## Which share of Te replaced by S gives SnTe (rock salt) the required mean nearest-neighbour distance

The task is to find the share of Te replaced by S at which the mean nearest-neighbour distance of SnTe (rock salt) reaches 2.90 Å, within 0.01 Å. r2SCAN calculations in VASP 6.6.1 provide the answer. We can run calculations only at 0, 25, 50, 75 and 100 %.

The first run, at 0 %, gives 3.19 Å. The search opens at the extreme end of the range, and the result there is too high. That leaves settings on one side only. We run 25 % next and obtain 3.13 Å. The direction is right and the step too small. A run further on, at 50 %, yields 3.06 Å. Progress is in the right direction but insufficient, so we push on to 75 %. This gives 2.99 Å. The step helps but does not reach the target. The next run, at 100 %, gives 2.90 Å. That meets the target of 2.90 Å within the tolerance, and the search stops.